Looking for the isotropic strain that gives MgS (rock salt) the wanted pressure

We want the pressure of MgS (rock salt) at −1.51 GPa, within 0.70 GPa, and need the isotropic strain that gets us there. Method: PBE, program: the unnamed code. The available settings are limited to -4.4, -2.62, -0.35 and +0.81 %, and the answer must be sought among these.

The first run, at −4.4 %, gives 13.15 GPa. The value so far is too high. Since compressing the lattice raises the pressure, the next run uses −0.35 %, which gives 0.80 GPa. Drawing a straight line through the last two points puts the target near +0.4 %. So next is +0.81 %: −1.70 GPa. That is within the tolerance, so the search stops here after three runs.